Calculations with SCAN+rVV10 in VASP are used to locate the strain along [1-100] under uniaxial stress at which the minimum direct gap of ZnSnO3 (R3c) reaches 1.814 eV to within 0.008 eV. The calculations start from structures that had been relaxed with HSE06. Runs are limited to 0, +1.2, +2.4 and +3.6 %, and no intermediate settings are available.

We begin at +3.6 %, which gives 1.755 eV.
A value that is too low at the outermost setting leaves only one direction for the search. The next run therefore used +2.4 %, and the value obtained was 1.812 eV.
The result is within the tolerance of the target value, so no further runs are needed.